For MgTe (wurtzite), the biaxial strain in the (0001) plane that gives a band gap of 3.707 eV, within 0.010 eV, is sought with PBE0@PBE calculations in GPAW. All crystal structures had first been relaxed with PBE. Runs can be made at -1, 0, +1 and +2 % and at no other settings.

The first run, at 0 %, gives 3.821 eV. Too high so far. With a single run the direction is unknown, so -1 % is tried next: 3.838 eV. Wrong direction. The next run, at +1 % on the other side, gives 3.701 eV. This is within tolerance of the target, 3.707 eV, and the search ends after three runs.

Run log, in the order the calculations were made:

```
strain (%)  band gap (eV)
0                   3.821
-1                  3.838
1                   3.701
```